### Which biaxial strain in the (001) plane gives the target density for Ge2Sn2Te2SeS (Pm)

The question was at which biaxial strain in the (001) plane the density of Ge2Sn2Te2SeS (Pm) reached 5.56 g/cm³, within 0.03 g/cm³. I answered it with calculations using rev-vdW-DF2 in VASP. Runs were possible at -3, -1.5, 0 and +3 % and at no other settings.

My first run was at 0 %. It gave 5.63 g/cm³. Since stretching a crystal usually lowers its density and the current value was too high, the next run went to +3 %. That run gave 5.47 g/cm³. The target of 5.56 g/cm³ could not be reached with the available settings. It sat between the results for the adjacent settings 0 % and +3 %, neither of which was within the tolerance. 0 % was the closer one, at 5.63 g/cm³, and linear interpolation suggested about +1.3 %.